## Pressure as a control on the maximum atomic spin moment of FeGe2 (I4/mcm)

Using PBEsol in VASP, the pressure is varied until the maximum atomic spin moment of FeGe2 (I4/mcm) lies within 0.010 μB of 1.044 μB. Only the settings 0, 5, 10 and 20 GPa were available for the runs.

A first run is made at 0 GPa and gives 1.282 μB.

With the first setting already at the limit of the range and its result too high, every remaining candidate lies on one side. Next in line is 10 GPa, with a result of 1.149 μB.

The last two runs, joined by a straight line, point to about 17.9 GPa. The run is made at 20 GPa, the nearest available setting, with a result of 1.048 μB.

That result lies close enough to 1.044 μB, so no further run is needed.